Target: minimum direct gap of GaIn3Se3S (P3m1) equal to 1.390 eV ± 0.040 eV, varying the biaxial strain in the (0001) plane. Method: HSE06@PBE, run in GPAW. Structures: relaxed with PBE+D3(BJ) prior to these calculations. Runs can be performed at -1.6, -0.8, 0, +0.8 and +1.6 %, and at no other setting.

Run 1: at 0 %, result 1.038 eV.

Too low. With one point the direction is undetermined, so the next run is at -1.6 %: 1.392 eV.

The result lies within the tolerance, so the search ends here.

Exact 1.390 eV: about -1.591 %, by interpolation between runs.